Finding the strain along [11-20] under uniaxial stress that gives AlGa2In3N6 (P3m1) the wanted transverse strain

At what strain along [11-20] under uniaxial stress does the transverse strain of AlGa2In3N6 (P3m1) come to -0.73 %, to within 0.08 %? I looked for it with PET-OMat-S, run in UPET. Any run would have to use one of -3, -1.5, +1.5 and +3 %.

Starting at -1.5 %, I got 0.38 %. The current value is too high. The relevant fact here is that a crystal that is stretched in one direction usually shrinks across it. Following it, the next setting is +1.5 %. That run gives -0.39 %.

Drawing a straight line through the last two points puts the target near +2.8 %. The nearest setting I can use is +3 %. It gives -0.78 %. That is within the tolerance, so the search stops here.